**Effective electron mass across crystals that contain silicon: finding a match to the target**

Among 10 crystals that contain silicon, I looked for one with an effective electron mass of 0.32 mₑ (within 0.02 mₑ), calculating the candidates one after another with PBE in CP2K.

Here are the values of minimum direct gap for the candidates, all from earlier calculations:

| candidate | structure | minimum direct gap (eV) |
|---|---|---|
| SnSiO4 | Imm2 | 2.52 |
| Si6PbC7 | I-4m2 | 1.04 |
| ZrSiO4 | C2 | 4.94 |
| HfSi4C5 | I-4m2 | 0.76 |
| SiCO4 | P2_1 | 5.82 |
| Sr2ZrSi2O8 | P4bm | 4.05 |
| HfSiGeO6 | P2 | 4.49 |
| Ga2SiO5 | Pnnm | 3.15 |
| Si2GePbN4O2 | P1 | 1.66 |
| Si4GePbN8 | Pm | 1.79 |

For crystals that contain silicon, earlier results show that the effective electron mass is mostly larger where the minimum direct gap is larger, so the search follows that trend.

The first candidate is Si2GePbN4O2, and its effective electron mass comes out at 0.61 mₑ. That is too high, so the next candidate should have a minimum direct gap that is smaller: HfSi4C5, with 0.76 eV. It gives 0.31 mₑ. Since this meets the target value 0.32 mₑ, the search is finished.